We search 11 crystals that contain carbon for one with a density of 10.470 g/cm³ to within 0.300 g/cm³. Candidates are calculated one after another using LDA in VASP 6.6.1.

As a guide, the known values of the mean atomic mass are listed below for each candidate.

| candidate | structure | mean atomic mass (u) |
|---|---|---|
| SnC | zinc blende | 65.4 |
| ZrNbCN | P4/mmm | 52.5 |
| ZrNb2C | P6_3/mmc | 72.3 |
| PbC | NiAs type | 109.6 |
| ZrTaC2 | P-3m1 | 74.0 |
| Zr2Nb4C3N3 | P3m1 | 52.7 |
| Si4GeC | Imm2 | 32.8 |
| GeC | wurtzite | 42.3 |
| SiC | R-3m | 20.0 |
| CoCuBC | Amm2 | 36.3 |
| Zr2Cr2SiC3 | P3m1 | 43.8 |

In crystals that contain carbon, as earlier results show, those with a higher mean atomic mass mostly also have a higher density. The search is directed accordingly.

The search begins with SnC. Its density is 6.943 g/cm³. Since the result is too low, the next candidate should have a higher mean atomic mass. We choose PbC, with 109.6 u, and obtain 11.306 g/cm³. Because this is too high, the search moves to ZrTaC2, a crystal with a lower mean atomic mass of 74.0 u. Its result is 10.569 g/cm³. With this result, the crystal sought has been found, after three runs in total.